# Search over strain along [100] under uniaxial stress for a chosen transverse strain of CoNi2PtSi4 (Pm)

I want to know at which strain along [100] under uniaxial stress the transverse strain of CoNi2PtSi4 (Pm) reaches 0.63 %, within 0.07 %. I answer this with r2SCAN calculations in VASP. The available runs cover -2, -1, +1 and +2 % and nothing in between.

Starting at -1 %, I obtain 0.32 %. At this point the value was too low, and it is known that a crystal that is stretched in one direction usually shrinks across it. Following that, I tried -2 %, which gave 0.63 %. That is close enough, so no further runs were needed.